# Solving for strain along [11-20] under uniaxial stress: the uniaxial stress of Ba2PCl (R-3m)

We look for the strain along [11-20] under uniaxial stress that brings the uniaxial stress of Ba2PCl (R-3m) to 0.4 GPa within 0.1 GPa, using PBEsol in VASP. The set of possible settings consists of -1.6, -0.8, +0.8 and +1.6 % and nothing in between.

A first run at −1.6 % returns −0.7 GPa. The current result is too low. We use the fact that more stretching needs more tensile stress and choose +0.8 % as the next setting. This run gives 0.4 GPa. This matches the target 0.4 GPa within the tolerance, so no further run is needed. The search uses two runs.